# Finding a crystal with a given density among crystals that contain nitrogen

PBE calculations in VASP are run on 13 crystals that contain nitrogen, one at a time, until one shows a density of 8.8 g/cm³ within 0.2 g/cm³. The mean atomic mass of each candidate is already known:

| candidate | structure | mean atomic mass (u) |
|---|---|---|
| RuN | R3m | 58 |
| La3N | Cu3Au type | 108 |
| Mg2GeN3 | P-3m1 | 27 |
| La3N2 | P4mm | 89 |
| Ho3N | ReO3 type | 127 |
| AlGaN | P4_2/mmc | 37 |
| CaNiN2 | Pmmn | 32 |
| MnFe2N2 | P-3m1 | 39 |
| ScGa2N3 | Cmc2_1 | 38 |
| Mg3ZrN2 | I4/mmm | 32 |
| MnW2BiN | P4mm | 129 |
| Ca2SiN2 | P4/mbm | 27 |
| AlGa2N3 | Imm2 | 35 |

The choice follows a trend from earlier results for crystals that contain nitrogen: where the mean atomic mass is higher, the density is mostly higher as well.

The search starts with MnW2BiN, which yields 13.1 g/cm³. To bring the value down, the next choice has a lower mean atomic mass: RuN, with 58 u, giving 8.8 g/cm³. RuN gives 8.8 g/cm³ and thus meets the target of 8.8 g/cm³.